Calculations with WC in SIESTA are used to search 12 crystals of two elements for one whose maximum atomic spin moment comes to 2.180 μB, allowing a deviation of 0.090 μB, with one candidate calculated at a time. The calculations start from crystal structures that had already been relaxed with PBEsol. Earlier calculations have already provided the density of states near the Fermi level for every candidate, and these values are collected below.

| candidate | DOS within 0.2 eV of the Fermi level (states/eV per atom) |
|---|---|
| Ni3Pd4 (R-3m) | 1.61 |
| Fe3Pt (Cu3Au type) | 1.07 |
| MnN (wurtzite) | 0.78 |
| Co2Ag (P4/mmm) | 1.75 |
| FePt (R-3m) | 0.77 |
| FeNi3 (R-3m) | 1.16 |
| Mn2As (P4/nmm) | 0.52 |
| FeNi2 (CdI2 type) | 0.85 |
| NiPt (P4/mmm) | 1.48 |
| MnFe7 (Cmmm) | 0.96 |
| MnMo (Cmmm) | 0.97 |
| V3Ga (Pm-3n) | 1.67 |

For crystals of two elements, earlier results indicate that a higher density of states near the Fermi level mostly comes with a smaller maximum atomic spin moment. This relation is used to direct the search.

The first crystal calculated is V3Ga, which gives 0.292 μB.

Because the value is below the target, FeNi2 is tried next, since its density of states near the Fermi level of 0.85 states/eV per atom is lower. It returns 2.485 μB.

From a straight line through the last two results, the target should correspond to a density of states near the Fermi level of roughly 0.96 states/eV per atom, and the nearest remaining candidate, MnFe7 with 0.96 states/eV per atom, gives 2.201 μB.

This crystal is therefore the one that was sought, and the search ends here.